Crystals that contain antimony with a prescribed mean nearest-neighbour distance

Among 12 crystals that contain antimony, the one sought has a mean nearest-neighbour distance of 3.0834 Å, allowing 0.0300 Å. Its mean nearest-neighbour distance is obtained candidate by candidate with rVV10 in the unnamed code.

Each candidate's mean atomic mass, known beforehand, is given in the following table.

```
candidate    structure  mean atomic mass (u)
GeBi2Sb2Se7       P3m1                 107.2
ScGeSb3S7         P3m1                  58.9
TaSbS4           P-6m2                  71.8
SbBr3O            C2/m                  75.5
NiSbS3            C2/m                  55.3
Sc3GeSbS7         P3m1                  46.1
BiSbTe3           P2/m                 142.7
CdNiSb3           I4mm                 107.3
CdPdSb3           I4mm                 116.8
Bi4Sb2Te9         C2/m                 148.5
GaGeSbTe4          R3m                 110.6
GeBiSbTe4         R-3m                 130.5
```

Within crystals that contain antimony, earlier results link a higher mean atomic mass to a larger mean nearest-neighbour distance in most cases, which guides the choice of candidates.

Starting with GaGeSbTe4 gives 2.9239 Å. The value is below the target. A candidate with a higher mean atomic mass, GeBiSbTe4 at 130.5 u, gives 3.0713 Å. This crystal matches the target of 3.0834 Å and is the one that was looked for. The search ends after two runs.